Runs in the unnamed plane-wave code with revPBE+D4 are used to find the volume per atom at which the pressure of GaAs (zinc blende) comes to -0.3 GPa, to within 0.1 GPa. The available settings are 22.495, 22.59, 23.041 and 23.285 Å³, and no others.

First run at 23.285 Å³: the result is -2.6 GPa. The value so far is too low. Since a smaller volume means a higher pressure, the next setting is 23.041 Å³, on the side this points to. It gives -1.9 GPa. On a linear estimate the target lies at about 22.483 Å³. The nearest setting that can be used is 22.495 Å³. It gives -0.3 GPa. That is within the tolerance, so the search ends here.